At which pressure does the band gap of Mg2ZnO3 (Pmmm) reach 4.543 eV, within 0.010 eV? We answer this with HSE06@PBE calculations in GPAW. The crystal structures used here are relaxed beforehand with PBEsol. The workflow accepts only 0, 1.5, 3, 4.5 and 6 GPa as settings, so the answer has to come from this list.

Starting at 0 GPa, we obtain 4.309 eV. We begin at the edge of the range and get a value that is too low. This leaves one direction open, so we continue with 3 GPa and obtain 4.428 eV. Fitting a straight line to the last two runs puts the target near 5.9 GPa. We take 6 GPa, the closest setting, which yields 4.542 eV. This meets the target of 4.543 eV within the tolerance, which ends the search after three runs.